At what biaxial strain in the (111) plane does the density of GaP (zinc blende) reach 3.99 g/cm³, within 0.01 g/cm³? We answer this with MS2 calculations in GPAW 26.7.0. Only -0.8, 0, +0.8 and +1.6 % can be used as settings for the runs.

At 0 % the result is 4.04 g/cm³.

The current value is too high. As stretching a crystal usually lowers its density, +0.8 % is the sensible next step, and it gives 3.99 g/cm³.

This meets the target: +0.8 % gives 3.99 g/cm³, after two runs in all.